Using optB86b-vdW in VASP, we search for the biaxial strain in the (0001) plane at which the maximum atomic spin moment of V2Se3S (P3m1) equals 0.811 μB within 0.007 μB. The structures used here had been relaxed with PBE+D3(BJ). Runs are possible only at -2, -1, 0, +1 and +2 %.

At +1 %, the first run gives 0.839 μB. This is too high, and one run does not show which way to go, so a second run follows at +2 %. It gives 0.863 μB. By a straight line through the last two points, the target lies near -0.2 %. At 0 %, the closest available, the result is 0.807 μB. This is within tolerance of the target, so the search ends.